# Choosing pressure to set the volume per atom of AlB3N4 (R3m)

Using GFN1-xTB in tblite, I look for the pressure at which AlB3N4 (R3m) reaches a volume per atom of 7.185 Å³, within 0.006 Å³. The settings I can compute are limited to 0, 1.5, 3 and 4.5 GPa.

My first run is at 0 GPa. It gives 7.225 Å³. Result so far: too high. It is known that pressure lowers the volume per atom, which points to 1.5 GPa. That run gives 7.186 Å³. The value is close enough to 7.185 Å³, so I end the search after two runs.